**Target mean nearest-neighbour distance: a search through crystals of space group P4/mmm**

Goal: among 15 crystals of space group P4/mmm, a crystal with a mean nearest-neighbour distance of 2.56 Å (within 0.03 Å). Each candidate was run singly with PBEsol in VASP. The mean atomic mass of each candidate was already known:

```
candidate   mean atomic mass (u)
GaCuTe2                     97.1
Ba2TaGaO6                   62.1
La6AlSn                    122.4
Al3Rh2Ru                    64.6
BeHgS2                      68.4
Gd2TiAlO6                   48.5
InAu6Sn                    176.9
AlGaFe2Co4                  55.5
TiNb2N3                     45.9
BaZr2SnO6                   53.4
CuSn3                      104.9
BaNaZr2O6                   43.9
CuSe3                       75.1
Mn3FeNi4                    56.9
NiAg2Au4Pt                 157.2
```

For crystals of space group P4/mmm, earlier results showed mean atomic mass and mean nearest-neighbour distance rising together: where the mean atomic mass was higher, the mean nearest-neighbour distance was mostly larger as well. The candidates were chosen accordingly. The first crystal calculated was La6AlSn, with a result of 3.46 Å. Above target, so the search went to BaNaZr2O6, whose mean atomic mass of 43.9 u is lower. Result: 2.25 Å. The last two results, joined by a straight line, placed the target near a mean atomic mass of 64.0 u. The nearest candidate left, Al3Rh2Ru at 64.6 u, was run next and gave 2.56 Å. That matched the target of 2.56 Å within the tolerance, and the search among crystals stopped here.